Question: at which biaxial strain in the (0001) plane does the volume per atom of MgZn7O8 (P3m1) reach 11.58 Å³, within 0.02 Å³? Answered by calculations with PET-OMAD-S in UPET 0.3.1. Runs can be set up at -3, -2, -1 and 0 %. Intermediate settings are not possible.

First run at -3 %: 11.46 Å³. Value too low at this point. Because stretching a crystal usually gives it more volume, the correction points toward -1 %. Run at -1 %: 11.70 Å³. Straight-line estimate: -2.0 %. Next run at the nearest available setting, -2 %. Result 11.58 Å³. That meets the target 11.58 Å³ within tolerance. Search stopped after three runs.

For reference, the full sequence of runs is tabulated below.

| strain (%) | volume per atom (Å³) |
|---|---|
| -3 | 11.46 |
| -1 | 11.70 |
| -2 | 11.58 |